Calculations with PBEsol in GPAW serve to find the strain along [0001] under uniaxial stress that brings the minimum direct gap of KZnAs (P6_3/mmc) to 0.305 eV, to within 0.006 eV. Calculations are available only at 0, +1.2, +2.4 and +3.6 %, so the answer must be chosen from these settings.

At 0 %, the starting point, the result is 0.415 eV. A value above the target at the extreme first setting leaves only the settings on one side. Of these, +1.2 % comes next and yields 0.381 eV. A straight line through the last two runs reaches the target near +3.9 %. The nearest available setting, +3.6 %, gives 0.304 eV. With this result inside the tolerance, the search stops.